## The electron affinity of GeBiSbTe4 (single layer) and the strain along a shortest lattice vector under uniaxial stress that delivers it

The question is simple: for which strain along a shortest lattice vector under uniaxial stress does the electron affinity of GeBiSbTe4 (single layer) come to 4.30 eV, within a margin of 0.01 eV? Calculations with PBE in PySCF 2.15.1 supply the answer. The calculations can only be run at a fixed set of settings, however: 0, +0.75, +1.5 and +3 %.

Starting at +3 %, we obtain 4.42 eV.

The search began at an extreme setting, and the result came out too high. That leaves settings on one side only. Trying +1.5 % next gives 4.30 eV.

Close enough to the target of 4.30 eV, that result ends the search.